Target: an ionisation energy of 5.08 eV, give or take 0.10 eV. Candidates: 10 films with (110) faces. Method: PBE0@PBE in GPAW 26.7.0, one crystal per run. All structures were first relaxed with PBE. The calculations here then started from them.

Earlier calculations give the band gap for each candidate, as follows.

| candidate | crystal structure | film | band gap (eV) |
|---|---|---|---|
| TaAlO4(110) | C2/m | 10.9 Å | 6.39 |
| Al3PN2(110) | Cmc2_1 | 5.0 Å | 3.53 |
| SiO2(110) | I-42d | 7.1 Å | 6.22 |
| B7As2P5(110) | – | 11 Å, As at the surface | 1.79 |
| ZnO(110) | zinc blende | 9.8 Å | 3.43 |
| Rb2BrCl(110) | P4/mmm | 5.8 Å | 5.78 |
| CdS(110) | zinc blende | 14.6 Å | 2.95 |
| AgGaS2(110) | I-42d | 10.2 Å | 3.40 |
| GaSb(110) | – | 11 Å, Sb at the surface | 1.64 |
| AlN(110) | zinc blende | 9.3 Å | 4.57 |

The choice is guided by earlier results for films with (110) faces, in which a larger band gap mostly meant a higher ionisation energy. ZnO(110) first. Its ionisation energy is 7.89 eV. Too high. So next a crystal with a smaller band gap: GaSb(110), whose band gap is 1.64 eV. It gives 5.14 eV. So this is the crystal we were looking for.